Among 10 crystals of three elements, we search for one with a minimum direct gap of 1.4 eV within 0.1 eV. Candidates are computed one by one using PBEsol+D3(BJ) in Quantum ESPRESSO. All structures had previously been relaxed at the r2SCAN+D3(BJ) level. Below, the candidates are listed with their known mean atomic mass.

<table>
<tr><th>candidate</th><th>structure</th><th>mean atomic mass (u)</th></tr>
<tr><td>GePBr</td><td>P6_3mc</td><td>61</td></tr>
<tr><td>Ga4Se3S</td><td>Cm</td><td>68</td></tr>
<tr><td>AuTeI</td><td>P2_1/c</td><td>150</td></tr>
<tr><td>Sb2TeSe2</td><td>R-3m</td><td>106</td></tr>
<tr><td>MgCd2Cl6</td><td>P-31m</td><td>51</td></tr>
<tr><td>SbTeI</td><td>P2_1/c</td><td>125</td></tr>
<tr><td>Sb2Te2Se</td><td>R3m</td><td>116</td></tr>
<tr><td>Sn2SeS3</td><td>Cm</td><td>69</td></tr>
<tr><td>SiSeS</td><td>P3m1</td><td>46</td></tr>
<tr><td>GaInSe2</td><td>R3m</td><td>86</td></tr>
</table>

Earlier results for crystals of three elements indicate that those with a higher mean atomic mass mostly have a smaller minimum direct gap, which is used to guide the search. The first candidate, GaInSe2, gives a minimum direct gap of 0.4 eV. Since the value is too low, SiSeS is tried next, having a lower mean atomic mass of 46 u. It yields 1.4 eV. The result matches the target of 1.4 eV, so this crystal is the one sought.